## Finding the biaxial strain in its plane that gives In2PBr (single layer) a chosen electron affinity

The aim is to find the biaxial strain in its plane that gives In2PBr (single layer) an electron affinity of 5.354 eV, to within 0.010 eV. Runs with PBE+D3(BJ) in Quantum ESPRESSO 7.5 settle the question. Runs are available only at the following settings: -1.2, 0, +1.2 and +2.4 %.

Starting at 0 %, the calculation gives 5.279 eV. That is too low. One run does not show which way to go, so a second run follows at +1.2 %. It gives 5.361 eV. This is close enough to 5.354 eV, so no further runs are needed. To hit 5.354 eV exactly, interpolation between the runs gives a setting of about +1.10 %.